Target: a volume per atom of 21.0 Å³ for BiBrO (P4/nmm), within 0.1 Å³, to be reached by adjusting the share of Bi replaced by Sb. Runs use PBE+D3(BJ) in Quantum ESPRESSO. Calculations are available at 0, 25, 50, 75 and 100 % and at no other settings.

First run at 100 % gives 19.9 Å³.
First run at an end of the range: too low. Remaining settings all lie on one side, and 50 % is next, with 20.5 Å³.
The last two runs give a linear estimate of about 8 %. Nearest available: 0 %, with 21.0 Å³.
The run at 0 % gives 21.0 Å³, which meets the target. Total: three runs.